**The hunt through crystals that contain titanium for a given shear modulus**

The search covers 9 crystals that contain titanium, looking for one with a shear modulus of 92.1 GPa, within 5.0 GPa. Each candidate is calculated separately with PET-OMat-S in UPET. Each candidate's formation energy has been calculated before. The values are as follows.

| candidate | formation energy (eV/atom) |
|---|---|
| TiTaCo2Si2 (P2_1/m) | -0.7644 |
| Ti2NbN3 (I4/mmm) | -1.4797 |
| TiNi2PtSi8 (Cmmm) | -0.2843 |
| CaTiCuH6 (F-43m) | -0.0579 |
| HfTiSi4 (P2/c) | -0.4961 |
| TiPdSi2 (P2_1/m) | -0.4887 |
| HfTi2C2N (I4mm) | -1.1938 |
| Zr3Ti2N5 (Immm) | -1.7568 |
| HfTiB2 (Pmc2_1) | -0.7671 |

A pattern from earlier results for crystals that contain titanium helps here: those whose formation energy is higher mostly have a shear modulus that is lower.

For TiNi2PtSi8, the first candidate, the result is 47.8 GPa. The value falls short, which calls for a lower formation energy. Next comes TiTaCo2Si2, with -0.7644 eV/atom, and it yields 105.8 GPa. Since the result is too high, the search turns to HfTiSi4, whose formation energy is higher at -0.4961 eV/atom. Its result is 94.3 GPa. That matches the target of 92.1 GPa within the tolerance, so the search ends with this crystal.